The question is at which biaxial strain in the (110) plane the density of WO3 (ReO3 type) reaches 7.07 g/cm³, within 0.01 g/cm³. Calculations with PET-OMAD-S in UPET provide the answer. Only the settings -3, -2, -1 and 0 % can be examined, as the runs are restricted to these values.

Starting at 0 %, the calculation gives 6.98 g/cm³. It is known that stretching a crystal usually lowers its density. As the result so far was too low, the search continued with -1 %, yielding 7.07 g/cm³. This lies within the tolerance, and the search ended there.